At which biaxial strain in the (001) plane does the band gap of ZnAl2SnN4 (Pm) come to 0.92 eV, within 0.01 eV? The question was answered with LDA calculations carried out in SIESTA. Runs are available at -1, 0, +1 and +2 % and at no other settings, which means the setting in question can only be one of these.

The first run, at +1 %, gives 0.98 eV. As the result is too high and the direction of change is not yet known, the next run is placed at 0 %, which yields 1.03 eV. From a straight line through the last two runs, the target should be reached at about +2.2 %. The next run is therefore made at +2 %, the nearest setting available, and gives 0.92 eV. This satisfies the tolerance, and the search is complete.